## A screen of crystals that contain sulfur for a given formation energy

The task is to find a crystal with a formation energy of −0.5075 eV/atom, within 0.0400 eV/atom. There are 15 crystals that contain sulfur to choose from. We calculate them one by one with PBE in Quantum ESPRESSO.

For each candidate we already know the mean atomic mass:

```
candidate    structure  mean atomic mass (u)
LiS              P-62m                  19.5
NaCu4SO3          P3m1                  39.7
Cu2AuAsSe3S         Cm                  83.5
Sn2SeS            Pmm2                  87.1
Hg5Se2S3           R3m                 125.7
Cd6TeSeS4         C222                  84.1
CsInSO            Pmm2                  73.9
Cd8Te3Se4S        P3m1                 101.9
Ta2S5             Cmmm                  74.6
Zn3Cd2SeS4         R3m                  62.8
Mn2SeSO8          Amm2                  29.1
Co2SO             R-3m                  41.5
SiS2             I-42d                  30.7
Sr2SBr2           Ibam                  73.4
CaCuSO            Pmmm                  37.9
```

Earlier results hold a useful hint for crystals that contain sulfur. Those with a higher mean atomic mass tend to have a higher formation energy. So the mean atomic mass guides the search. We start with Mn2SeSO8. The result is −1.1758 eV/atom. This is too low. So we pick a crystal with a higher mean atomic mass: CsInSO, with 73.9 u. It gives −1.0530 eV/atom. Too low. We need a higher mean atomic mass, so we take Cd8Te3Se4S (101.9 u). It gives −0.5341 eV/atom. So this is the crystal we were looking for.